**Determination of the biaxial strain in the (0001) plane that gives Cd2SeS (P-6m2) a specified density**

The question considered here is the biaxial strain in the (0001) plane at which Cd2SeS (P-6m2) attains a density of 6.19 g/cm³, with a tolerance of 0.01 g/cm³. Calculations with r2SCAN, carried out in GPAW, are used to answer it. Calculations are available only at -1.2, 0, +1.2 and +2.4 %.

A first calculation at 0 % yields 6.38 g/cm³. So far the result is too high. It is known that stretching a crystal usually lowers its density. The search therefore moves to +1.2 %, and the result there is 6.28 g/cm³. A linear estimate from the last two runs places the target at about +2.3 %. The run is made at +2.4 %, the nearest available setting, and gives 6.19 g/cm³. The result meets the target of 6.19 g/cm³ within the tolerance, so the search stops after three runs.